Question: which pressure gives Hg3S2Cl2 (I2_13) a lattice parameter a of 8.918 Å, to within 0.020 Å? Runs with the unnamed code at the r2SCAN level settle it. Runs are available only at 0, 1, 2 and 4 GPa.

Starting at 0 GPa, we obtain 9.051 Å. So far the result is too high, and pressure usually shortens the lattice parameters. The search therefore moves to 2 GPa, with 8.863 Å. A linear estimate from the last two runs puts the target at about 1.4 GPa, so we run the closest setting, 1 GPa, and get 8.950 Å. No available setting reaches 8.918 Å within tolerance. It lies between the results for the neighbours 1 GPa and 2 GPa, of which 1 GPa is closer, with 8.950 Å. A straight line between them gives about 1.4 GPa.

Every run, listed in the order it was made:

\begin{tabular}{lr}
\hline
pressure (GPa) & a (Å) \\
\hline
0 & 9.051 \\
2 & 8.863 \\
1 & 8.950 \\
\hline
\end{tabular}